We want to find the biaxial strain in the (001) plane at which NbMoO5 (Amm2) has a mean nearest-neighbour distance of 1.9389 Å, give or take 0.0030 Å. To get there we run PET-OMat-S calculations in UPET 0.3.1. The settings we can run are -2.4, -1.2, 0, +1.2 and +2.4 %, and those are the only ones available to us.

First we try 0 %. The result is 1.9291 Å.

Here the physics tells us where to go: stretching a crystal usually moves its atoms apart. Our value is too low, so we step to +1.2 % and get 1.9462 Å.

So the search ends without a setting that works. The results for 0 % and +1.2 % sit on either side of 1.9389 Å, and each is outside the tolerance. Of the two, +1.2 % comes closest, with 1.9462 Å. Drawing a straight line between them, we would reach the target at roughly +0.7 %.